**A wanted substitution energy among tin-doped crystals**

Among 12 tin-doped crystals, I want one whose substitution energy is 0.999 eV, within 0.200 eV. I run PBEsol in the unnamed plane-wave code, one candidate after another.

Each candidate's change in volume per atom, taken from earlier calculations, is shown below.

```
candidate,crystal structure,defect,change in volume (%)
Hf2Ti5N7,C2/m,"Sn-doped, cell of 28 atoms",2.5
La2GaIn,P4/mmm,"Sn-doped, cell of 32 atoms",0.9
Ti2GaC,P6_3/mmc,"Sn-doped, cell of 32 atoms",1.1
MnCo2Si,Heusler,"Sn-doped, cell of 32 atoms",2.5
ZrAl2Ga,I4/mmm,"Sn-doped, cell of 36 atoms",1.1
Al2SbAs,R3m,"Sn-doped, cell of 32 atoms",1.7
Al3Cu,C2/m,"Sn-doped, cell of 36 atoms",1.8
GaFe3,Cu3Au type,"Sn-doped, −0.75% biaxial strain in the (001) plane, cell of 32 atoms",1.5
In4BSb3As2,R3m,"Sn-doped, cell of 30 atoms",0.6
TiNb2Mo4,Fmm2,"Sn-doped, cell of 28 atoms",0.7
ZnSiN2,Pna2_1,"Sn-doped, cell of 32 atoms",3.5
Al2CuRu,P4/mmm,"Sn-doped, cell of 32 atoms",1.7
```

My choice follows earlier results for tin-doped crystals, in which the substitution energy is mostly higher where the change in volume per atom is larger.

First candidate: Sn-doped ZrAl2Ga. Result: 0.374 eV.

Too low a result was obtained, and the next candidate, Sn-doped GaFe3, was picked for its larger change in volume per atom of 1.5 %. Its result is 0.872 eV.

This is the crystal I was looking for.